The task is to find the biaxial strain in the (001) plane at which AuSn4 (Ccce) has a volume per atom of 24.72 Å³, within 0.04 Å³. The runs use PBEsol in VASP. The calculations can be done at -2.25, -1.5, -0.75 and 0 % and at no other setting.

The search begins at 0 %, with a result of 24.84 Å³.

Because stretching a crystal usually gives it more volume and the current value is too high, the next setting to try is −0.75 %. This yields 24.64 Å³.

No setting reaches 24.72 Å³ within the tolerance. The two neighbouring settings −0.75 % and 0 % give results on either side of it. Of these, −0.75 % is closer, with 24.64 Å³. Drawing a straight line between the results gives roughly −0.45 %.